Which pressure brings the volume per atom of MoAsBr (R3m) to 19.195 Å³? We accept results within 0.030 Å³. Each run is done with VASP at the LDA level. Only the settings 0, 0.5, 1 and 2 GPa are available for runs.

Starting point: 0 GPa. This gives 19.265 Å³. The last result is too high. The relevant physics is that pressure lowers the volume per atom. 0.5 GPa lies on the side this suggests. Its result is 19.093 Å³. No setting reaches the target of 19.195 Å³. The results for 0 GPa and 0.5 GPa lie on either side of it. Neither is within the tolerance. The closest is 0 GPa, with 19.265 Å³. A straight line between the two results reaches the target at about 0.20 GPa.